# Searching among crystals that contain phosphorus for a given band gap

I wanted to find out which of 12 crystals that contain phosphorus had a band gap of 1.07 eV, within 0.08 eV. The candidates were calculated one at a time with LDA in SIESTA. The atomic positions and cell shapes came from an earlier relaxation with r2SCAN.

The following table lists the candidates with their mean atomic mass, which did not need to be calculated.

```
candidate   structure  mean atomic mass (u)
NaPO3            R-3c                  20.4
Si2PN3           P2_1                  21.5
CaFePF         P4/nmm                  36.5
Ta2WMoP4         Pmm2                  95.7
Al5GaAs3P3       P3m1                  43.5
SrCaCu2P2       P-3m1                  52.8
Al2Ga3P5          R3m                  41.8
Ga4SbAs2P         R3m                  72.7
Al5In3P8         P3m1                  45.4
SiGe2P4        P2_1/m                  42.5
AlGaInP3       P6_3mc                  50.7
Ga2SbP             Pm                  73.0
```

Earlier results for crystals that contain phosphorus showed that those with a higher mean atomic mass mostly had a smaller band gap, and this was used to guide the choice of candidates.

I started with Ga4SbAs2P, which gave 0.00 eV. Because the result was too low, the search turned to a lower mean atomic mass. AlGaInP3, with a mean atomic mass of 50.7 u, gave 0.92 eV. A linear estimate based on the last two results gave a mean atomic mass of about 47.1 u. The closest remaining candidate, Al5In3P8 at 45.4 u, gave 1.12 eV. Since this was close enough to 1.07 eV, this crystal was the one looked for and the search ended after three runs.